This section searches for the share of Ni replaced by Pd that brings the mean nearest-neighbour distance of Ni4Si3Ge (Pm) to 2.311 Å, to within 0.008 Å, using PBEsol calculations in the unnamed plane-wave code. For this question the available settings are 0, 25, 50, 75 and 100 %. No other values can be computed.

A first run is made at 50 %. It gives 2.347 Å. With the result too high and only one point so far, a second run at 75 % is needed. It yields 2.384 Å. A straight line through the last two runs reaches the target at about 26 %. The nearest available setting is 25 %, which gives 2.313 Å. Since this falls within the tolerance, the search is complete after three runs.